# A target mean nearest-neighbour distance among crystals that contain antimony

Suppose we want a crystal with a mean nearest-neighbour distance of 2.48 Å, give or take 0.04 Å, among 14 crystals that contain antimony. We calculate the mean nearest-neighbour distance of the candidates one by one with PBEsol, using VASP.

To guide the search, we can use the mean atomic mass of each candidate, which is already known and given in the table.

```
candidate      structure  mean atomic mass (u)
In3AgSb2Te2        P-4m2                118.88
BaSrSb4O12          P2/m                 50.22
Ga4InSb5             R3m                100.25
La4Sb3             I-43d                131.56
Ga2In2SbP3          Fmm2                 72.97
Be2SiSnSb2As2         P1                 69.77
Li6Sb2Se3S3           P1                 44.16
SbF3                Pnma                 44.69
Ni3Ag3Sb2           P4mm                 92.90
Na3SbSe4           I-43m                 63.33
LaPdSb2           P4/nmm                122.21
AlIn3Sb2P2          Cmm2                 84.61
GeSnBi2Sb2Te8       C2/m                133.83
Al2BSb2As           P3m1                 63.87
```

To choose among the candidates, we relied on a trend seen in earlier results for crystals that contain antimony: a higher mean atomic mass mostly goes with a larger mean nearest-neighbour distance.

The first candidate is Ga4InSb5, and its mean nearest-neighbour distance comes out as 2.66 Å. This is too high, so we next take a crystal with a lower mean atomic mass: AlIn3Sb2P2, whose mean atomic mass is 84.61 u. It gives 2.54 Å. Drawing a straight line through the last two results, we expect the target near a mean atomic mass of 76.79 u. The closest remaining candidate is Ga2In2SbP3 (72.97 u), which yields 2.45 Å. So this is the crystal that was sought, and the search ends at this point.